The aim is to find which of 11 crystals that contain niobium has a minimum direct gap of 3.04 eV, to within 0.07 eV. The minimum direct gap is calculated for one candidate at a time with PBE in Elk. Structural relaxation was carried out separately, with PBEsol, before these values were calculated. For each candidate, the mean atomic mass is known in advance:

| candidate | mean atomic mass (u) |
|---|---|
| NbCu3S4 (P-43m) | 51.47 |
| NbInO4 (P-4m2) | 45.29 |
| KNbO3 (R3m) | 36.00 |
| NbAg3S4 (P-43m) | 68.09 |
| TaNb3N4 (Pmm2) | 64.46 |
| YNbO4 (P-4m2) | 40.97 |
| AgNbO3 (cubic perovskite) | 49.75 |
| NbN (I4_1md) | 53.46 |
| TaNbN2 (Imm2) | 75.47 |
| ScNbO4 (P-4m2) | 33.64 |
| KNbO3 (cubic perovskite) | 36.00 |

In earlier results for crystals that contain niobium, those with a higher mean atomic mass have mostly had a smaller minimum direct gap. This trend, which holds for crystals that contain niobium, is used to guide the choice.

1. NbInO4 is tried first and gives 2.37 eV.
2. This is too low, so a crystal with a lower mean atomic mass is tried next: KNbO3 (R3m), whose mean atomic mass is 36.00 u. It gives 3.05 eV.

This crystal is therefore the one that was looked for, and no further candidates need checking.